On the choice of biaxial strain in the (0001) plane that gives GaAlN2 (P3m1) a desired in-plane stress

We ask what biaxial strain in the (0001) plane brings the in-plane stress of GaAlN2 (P3m1) to -9.4 GPa, allowing a deviation of 0.9 GPa. The answer is sought through calculations with PET-OMAD-S+D3(BJ) in UPET. Only the settings -2, -1, +1 and +2 % are open to calculation, which means that the value in question has to be located within this fixed set.

We begin at +2 %, where the calculation gives 8.2 GPa.

It is known that more stretching needs more tensile stress. With the current value too high, this fixes the side on which the search must continue, and the run with -1 % returned -4.5 GPa.

A straight line through the last two runs reaches the target at about -2.2 %. The nearest available setting is -2 %, which gives -9.4 GPa.

This meets the target -9.4 GPa within the tolerance, which concludes the search after three runs.